The aim of this experiment is to find the shear strain between [110] and [001] at which ZrC (rock salt) has a Drude plasma energy of 3.206 eV, with a tolerance of 0.005 eV. The runs use revPBE in SIESTA 5.4.2. Within this protocol, a run can be made at each of 0, +1.12, +2.25 and +3.38 %, and at no setting outside this list.

A first calculation at 0 % returns 3.147 eV.

At the outer end of the range, the first run fell short of the target. This leaves one direction open, and the protocol continues with +1.12 %. The value obtained there is 3.172 eV.

The last two runs, joined by a straight line, point to roughly +2.6 %. The closest setting that can be used is +2.25 %, and it yields 3.207 eV.

The deviation from the target is now within the tolerance. The search therefore ends after three runs.